**Finding a target maximum zone-centre phonon frequency without LO shift among crystals of two elements**

The target is a maximum zone-centre phonon frequency without LO shift of 366.7 cm⁻¹, with a tolerance of 8.0 cm⁻¹, among 11 crystals of two elements. Each candidate is calculated separately with PET-OMat-S in UPET.

For each candidate the mean atomic mass is already available, as listed here.

| candidate | mean atomic mass (u) |
|---|---|
| TaNi (P4/nmm) | 119.82 |
| Pd2Ir7 (P-31m) | 173.15 |
| NbC (WC type) | 52.46 |
| AlCu3 (Fm-3m) | 54.41 |
| SrF2 (fluorite) | 41.87 |
| LiGa (Fd-3m) | 38.33 |
| Ni2Si (antifluorite) | 48.49 |
| FePd3 (P4/mmm) | 93.78 |
| LaAl4 (I4/mmm) | 49.37 |
| Ta2In3 (P4/m) | 141.27 |
| Ta5Mo3 (P4/mmm) | 149.07 |

Among crystals of two elements, a higher mean atomic mass has mostly gone with a lower maximum zone-centre phonon frequency without LO shift in earlier results, so the next candidate is chosen accordingly. I started with Ni2Si and got a maximum zone-centre phonon frequency without LO shift of 393.2 cm⁻¹. The last result lies above the target. Going to a higher mean atomic mass, the choice is AlCu3 with 54.41 u, giving 285.2 cm⁻¹. Too low. The next candidate is LaAl4, whose mean atomic mass is lower at 49.37 u, and it gives 363.3 cm⁻¹. The value is acceptably close to 366.7 cm⁻¹, which makes this crystal the answer.